Calculations with PBE in VASP seek the biaxial strain in the (110) plane at which the volume per atom of InBi (zinc blende) equals 39.577 Å³, within 0.050 Å³. Calculations are available only at -2.4, -1.6, -0.8 and 0 %.

The search starts at 0 %. This gives 40.262 Å³. So far the value was too high. The search moved to −1.6 % because stretching a crystal usually gives it more volume. This run gave 39.554 Å³. This is within the tolerance, and the search ended. Interpolating between the runs, exactly 39.577 Å³ corresponds to about −1.548 %.